The task: find one of 12 crystals that contain oxygen whose volume per atom is 13.955 Å³, within 0.100 Å³. We calculate candidates one by one with WC in Quantum ESPRESSO. We already know the mean atomic mass for each candidate:

```json
[
  {"candidate": "BaZr2PbO6", "structure": "Amm2", "mean atomic mass (u)": 62},
  {"candidate": "LaScO3", "structure": "P3m1", "mean atomic mass (u)": 46},
  {"candidate": "CoAgO2", "structure": "R-3m", "mean atomic mass (u)": 50},
  {"candidate": "SrNbO3", "structure": "cubic perovskite", "mean atomic mass (u)": 46},
  {"candidate": "LaCuO3", "structure": "cubic perovskite", "mean atomic mass (u)": 50},
  {"candidate": "LaYO3", "structure": "P3m1", "mean atomic mass (u)": 55},
  {"candidate": "LiBiO3", "structure": "R-3c", "mean atomic mass (u)": 53},
  {"candidate": "AlInCu2O4", "structure": "P2/m", "mean atomic mass (u)": 42},
  {"candidate": "Mg3SeO2", "structure": "P-3m1", "mean atomic mass (u)": 31},
  {"candidate": "CoPdSO", "structure": "R3m", "mean atomic mass (u)": 53},
  {"candidate": "SrHfO3", "structure": "cubic perovskite", "mean atomic mass (u)": 63},
  {"candidate": "Au2O", "structure": "Pn-3m", "mean atomic mass (u)": 137}
]
```

We draw on earlier results for crystals that contain oxygen. In these, a higher mean atomic mass mostly means a larger volume per atom. That steers the choice.

We start with LaScO3. The result is 13.552 Å³. The value falls short. We choose LiBiO3, whose mean atomic mass of 53 u is higher. The calculation yields 12.088 Å³. The result for LiBiO3 moves away from the target. This goes against the rule of thumb. So the mean atomic mass is not all that counts. The search goes on. We need a higher value, so we move to a higher mean atomic mass. SrHfO3 has 63 u and gives 13.896 Å³. This is within the tolerance of the target, and the search stops after three runs.